Using PBEsol in the unnamed code, we look for the isotropic strain at which TiC (rock salt) reaches a pressure of −23 GPa, allowing 4 GPa either way. Only a fixed set of settings is available for runs, namely -5.76, -1.24, +1.33, +1.45 and +5.04 %.

The first run, at −1.24 %, gives 11 GPa.

Running +1.33 % next gives −10 GPa. The choice of side comes from the fact that compressing the lattice raises the pressure, and the value before it was too high.

A linear estimate from the last two runs gives about +2.92 %. The nearest setting we can use is +1.45 %, and it gives −11 GPa.

We are closer but not yet there, so the next run goes further, to +5.04 %. It gives −29 GPa.

This search finishes without a setting inside the tolerance. The closest result is −29 GPa, from +5.04 %. The target of −23 GPa falls between the results of the neighbouring settings +1.45 % and +5.04 %, and a straight-line estimate places it near +3.84 %.

All runs mentioned so far are listed below in the order they were carried out.

| strain (%) | pressure (GPa) |
|---|---|
| −1.24 | 11 |
| 1.33 | −10 |
| 1.45 | −11 |
| 5.04 | −29 |